Picking a crystal by its maximum gap near the Fermi level from selenium-doped crystals

Task: among 10 selenium-doped crystals, find one with a maximum gap near the Fermi level of 2.417 eV ± 0.100 eV. Each candidate is calculated separately with r2SCAN in the unnamed plane-wave code.

Previous calculations provide the change in volume per atom for each candidate, shown in the table.

| candidate | crystal structure | defect | change in volume (%) |
|---|---|---|---|
| InAs | zinc blende | Se-doped, cell of 32 atoms | 0.9 |
| Al4Bi2O9 | Pbam | Se-doped, cell of 30 atoms | 5.7 |
| CaSnO3 | R-3 | Se-doped, cell of 40 atoms | 3.5 |
| NbInO4 | P2/c | Se-doped, cell of 24 atoms | 7.2 |
| HfNb3O6 | R-3 | Se-doped, cell of 40 atoms | 2.5 |
| AgInTe2 | I-42d | Se-doped, cell of 32 atoms | -1.2 |
| Li7TaO6 | R3 | Se-doped, cell of 56 atoms | 4.4 |
| MgAl2O4 | spinel | Se-doped, cell of 56 atoms | 2.8 |
| Bi2SiO5 | Cmc2_1 | Se-doped, cell of 32 atoms | 6.8 |
| NaBiS2 | R-3m | Se-doped, cell of 28 atoms | 0.9 |

In earlier results for selenium-doped crystals, changes in volume per atom and maximum gaps near the Fermi level mostly rise together: a larger change in volume per atom, a larger maximum gap near the Fermi level. The selection follows this trend.

1. We start with Se-doped Bi2SiO5 and obtain 2.814 eV.
2. The result is above the target. We move to a smaller change in volume per atom and take Se-doped Al4Bi2O9 (5.7 %), which gives 2.414 eV.

The crystal fits the target 2.417 eV. The search is finished.